### Search among crystals that contain oxygen for a specified volume per atom

The aim is to find which of 12 crystals that contain oxygen has a volume per atom of 11.73 Å³, to within 0.20 Å³. The volume per atom is calculated for one candidate at a time with PBE+U in VASP.

The candidates, with their previously known mean atomic masses, are these:

```
candidate,structure,mean atomic mass (u)
Rb2NiGe2O6,C222_1,42.8
KCoGeO4,Pna2_1,33.5
Na2La2V3O10,I4/mmm,37.4
Ti2CrFeO6,P1,30.0
Mg2MnMoO6,P2_1/c,29.5
Cr3As2O8,P2_1/c,33.4
Ba4Zr3MnO12,P4/mmm,53.5
NaLiCr3O7,Pm,24.8
Sr4ZrMn3O12,Cmmm,39.9
Cr5Ag7O12,C2,50.3
Li2V6TlO12,P-3,34.1
LiFe3Co2O8,R3m,30.0
```

Among crystals that contain oxygen, a higher mean atomic mass has mostly gone with a larger volume per atom in earlier results. This trend is used to choose which candidate to try. The search starts with Cr5Ag7O12, which gives 12.03 Å³. With the value above the target, a candidate with a lower mean atomic mass is needed, and Rb2NiGe2O6 (42.8 u) gives 17.05 Å³. The result for Rb2NiGe2O6 moved away from the target, against the rule of thumb, so the mean atomic mass is evidently not the only factor. The search continues. Since the result is above the target, NaLiCr3O7 is chosen next for its lower mean atomic mass of 24.8 u. Its result is 11.83 Å³. This crystal is therefore the one being looked for.